# Finding the biaxial strain in the (001) plane that gives GdN (rock salt) a set density

Target: a density of 9.8 g/cm³ for GdN (rock salt), within 0.1 g/cm³. Calculations with PET-OMat-S in UPET 0.3.1 search over biaxial strain in the (001) plane. Only the settings -4.5, -3, -1.5 and 0 % are available for runs.

Starting at -3 % gives 9.6 g/cm³.

It is known that stretching a crystal usually lowers its density. With the current value too low, the next setting is -4.5 %, giving 9.8 g/cm³. That meets the target of 9.8 g/cm³ within tolerance. The search stops here, after two runs.